This search looks among 12 films that contain magnesium for one with an ionisation energy of 4.618 eV, within 0.200 eV. Candidates are calculated one by one with HSE06@PBE in GPAW 26.7.0. All structures come from an earlier relaxation with PBE.

The table below shows the band gap for each candidate. The values come from earlier calculations.

```
candidate        crystal structure                    film  band gap (eV)
CaMgF4(010)                   Cmmm                   3.6 Å            6.0
CaMgGe(110)           half-Heusler                   4.8 Å            0.9
Mg2ClF3(100)                     –  9 Å, Cl at the surface            4.7
MgTe(10-10)               wurtzite                  16.0 Å            3.2
Mg2PCl(11-20)                 P3m1                   4.0 Å            2.6
Mg2AsI(11-20)                  R3m                  11.2 Å            1.9
SrMg2Bi2(11-20)              P-3m1                   4.8 Å            1.8
MgZnTe2(110)                Pmc2_1                   7.8 Å            2.9
MgSe(110)                rock salt                   5.8 Å            1.0
MgTa2O6(001)              P4_2/mnm                   9.3 Å            4.6
MgSiO3(001)                   C2/c                   9.9 Å            4.8
MgGeO3(001)                   C2/c                   7.7 Å            3.5
```

Earlier results for films that contain magnesium show a trend. Those with a larger band gap mostly have a higher ionisation energy. We use this to guide the choice. For Mg2PCl(11-20), the first candidate, the calculated ionisation energy is 5.616 eV. The result is above the target. The next choice is SrMg2Bi2(11-20), with a smaller band gap of 1.8 eV. It gives 4.726 eV. This crystal is the one we looked for. The search ends here.